**Data for crystals that contain molybdenum: locating a given density of states near the Fermi level**

Which of 10 crystals that contain molybdenum has a density of states near the Fermi level of 0.45 states/eV per atom, within 0.03 states/eV per atom? To answer this, the density of states near the Fermi level is calculated for one candidate at a time with MS2 in GPAW. Each structure had first been relaxed with PBE.

Known values of mean atomic mass for the candidates are as follows.

```
candidate         mean atomic mass (u)
HfVMoSi6 (P2)                       55
W6Mo (R-3)                         171
Ta2Co3Mo3 (Amm2)                   103
WMoSiC (Pmm2)                       80
TiMoS5 (Pm)                         43
HfMoS5 (Pm)                         62
NiMo2 (fluorite)                    84
CoMo2 (fluorite)                    84
TaVMoSi6 (P2)                       55
ZrMoS5 (Pm)                         50
```

Among crystals that contain molybdenum, a higher mean atomic mass has mostly gone with a higher density of states near the Fermi level in earlier results, and the choice of candidates is guided by this. First, ZrMoS5 is calculated, giving a density of states near the Fermi level of 0.33 states/eV per atom. The value is too low. A crystal with a higher mean atomic mass is taken next, HfMoS5 (62 u), and gives 0.37 states/eV per atom. Since the result falls short of the target, WMoSiC is chosen next for its higher mean atomic mass of 80 u. Its value is 0.46 states/eV per atom. The crystal sought has therefore been found, after three runs.